A wanted mean nearest-neighbour distance among crystals that contain manganese

Which of 12 crystals that contain manganese has a mean nearest-neighbour distance of 2.4730 Å, within 0.0200 Å? We calculate the mean nearest-neighbour distance with PBE in the unnamed plane-wave code, one candidate at a time.

The table gives the known mean atomic mass of each candidate.

```
candidate             mean atomic mass (u)
MnFe2Co7Pt2 (Pmm2)                    80.8
MnS2 (Fd-3m)                          39.7
MnCdTe2 (Pmmm)                       105.6
Mn3Ni3AsP2 (P-6)                      53.1
Li4Nb3Mn3Te2O16 (Cm)                  35.1
Mn3Ir (P6_3/mmc)                      89.3
Mn4SiGe3 (R3)                         58.2
MnPtF6 (R-3)                          45.5
V2MnCuO7 (C2)                         30.2
MnFe7N2 (P4/mmm)                      47.4
Mn3NiSb3As5 (Pm)                      80.3
Mn2Ni4HgGe (R-3m)                     77.2
```

The choice follows a trend seen in earlier results for crystals that contain manganese. Those with a higher mean atomic mass mostly have a larger mean nearest-neighbour distance.

The first candidate is MnFe2Co7Pt2, with a mean nearest-neighbour distance of 2.5128 Å. That is too high, so the next candidate has a lower mean atomic mass: Mn2Ni4HgGe, at 77.2 u. It gives 2.4698 Å. The value falls within the tolerance, which makes this the crystal the search looks for.